Aim of this series: the thickness of a film with (001) faces giving RbReO4 (I4_1/a) an electron affinity of 3.127 eV within 0.006 eV, found from runs with AM05 in SIESTA. Settings available for the runs: 6.5, 9.7, 13 and 16.2 Å. Nothing in between could be run.

The first run, at 13 Å, gave 3.114 eV.

Too low. With only one point the direction was not known, so a second run followed at 16.2 Å, giving 3.130 eV. The search ended here, since the result was inside the tolerance. Total: two runs.